For YB2 (P6/mmm), we look for the share of Y replaced by Zr giving a lattice parameter c of 3.82 Å, accepting results within 0.02 Å. The calculations use PBEsol in VASP 6.6.1. Calculations can be carried out only at 0, 25, 50, 75 and 100 %, so any answer is restricted to these settings.

At 50 %, the initial run yields 3.65 Å.
Since the value is too low and one run gives no sense of direction, 75 % is tried next. The result is 3.57 Å.
The last step went the wrong way, so the next run is at 25 %, on the other side. It gives 3.73 Å.
This moves towards the target without reaching it. Continuing in the same direction, 0 % gives 3.82 Å.
The result is close enough to 3.82 Å, and the search stops here after four runs.

A complete list of the runs, in chronological order, is given below.

| share replaced (%) | c (Å) |
|---|---|
| 50 | 3.65 |
| 75 | 3.57 |
| 25 | 3.73 |
| 0 | 3.82 |